Adjusting biaxial strain in the (001) plane to reach a target minimum direct gap in AlGa3O6 (Cm)

To find the biaxial strain in the (001) plane at which AlGa3O6 (Cm) has a minimum direct gap of 2.59 eV within 0.01 eV, runs at several settings are calculated with PBEsol in VASP. Calculations are available only at -0.75, 0, +0.75 and +1.5 %.

At −0.75 %, the first calculation gives 2.77 eV. At the first setting, which lies at the edge of the range, the value was too high. The search continues on the only side left, with +0.75 %, and the result is 2.58 eV. The target is reached within the tolerance, and the search finishes here. An interpolation between runs places exactly 2.59 eV at about +0.671 %.